### Worked example: finding the biaxial strain in its plane at which ZnCd2Cl6 (single layer) reaches a chosen mean nearest-neighbour distance

We want the biaxial strain in its plane that brings the mean nearest-neighbour distance of ZnCd2Cl6 (single layer) to 2.4974 Å, with a tolerance of 0.0010 Å. To find it, we run calculations with LDA in VASP at several settings. Keep in mind that results can be obtained for 0, +1.2, +2.4 and +3.6 % only, so those are the settings we can check.

We start at 0 %. The result is 2.4706 Å.
The current value is too low, and stretching a crystal usually moves its atoms apart. Both together point to +2.4 % as the next setting. Running it gives 2.4878 Å.
A linear estimate from the last two runs puts the target at roughly +3.7 %. The nearest setting we can use is +3.6 %, which gives 2.4977 Å.
That is close enough to the target of 2.4974 Å, and we can stop.